The aim here is to find the biaxial strain in the (0001) plane at which BaLiAs (P-6m2) has an in-plane stress of −1.0 GPa, within 0.2 GPa. The calculations use PBE in GPAW 26.7.0. The available runs cover -2.4, -1.2, +1.2 and +2.4 %, and nothing in between or beyond.

Starting at −2.4 %, we get −2.4 GPa. The value so far is too low. Since more stretching needs more tensile stress, the next setting to try is −1.2 %, which gives −1.1 GPa. This lands within the tolerance around the target of −1.0 GPa, so no further runs are needed.